A crystal with a work function of 4.76 eV, to within 0.05 eV, is to be found among 8 films with (11-20) faces that contain selenium. Each candidate is calculated in turn with PBEsol in VASP 6.6.1. The mean nearest-neighbour distance of each candidate, known from earlier calculations, is listed in the following table.

```
candidate	crystal structure	film	mean nearest-neighbour distance (Å)
NaNbSe2(11-20)	P6_3/mmc	8.8 Å	2.6074
Bi3Se2S(11-20)	P-3m1	6.8 Å	2.8386
FeSe(11-20)	NiAs type	3.7 Å	2.3432
GeSb2Se4(11-20)	R-3m	9.7 Å	2.5427
Sn2SeS(11-20)	R-3m	6.2 Å	2.7928
Cd2SnTeSe2(11-20)	P-3m1	6.3 Å	2.8218
KTiSe2(11-20)	R3m	5.6 Å	2.6628
NiSe(11-20)	–	10 Å, Se at the surface	2.3180
```

For films with (11-20) faces that contain selenium, earlier results indicate that the work function mostly falls as the mean nearest-neighbour distance rises. Candidates were therefore chosen on this basis.

The search begins with KTiSe2(11-20), which gives 3.24 eV. Since the value is too low, a candidate with a smaller mean nearest-neighbour distance is chosen. NiSe(11-20) (2.3180 Å) gives 5.00 eV. A straight line through the last two results puts the target at a mean nearest-neighbour distance of about 2.3650 Å. Of the remaining candidates, FeSe(11-20) comes closest (2.3432 Å), and it gives 4.66 eV. Outcome of the search: no match found. The interval from 2.3180 Å to 2.3432 Å in mean nearest-neighbour distance was pointed to by the data and by the selection rule, and no untried candidate is located there. The closest value, 4.66 eV, belongs to FeSe(11-20).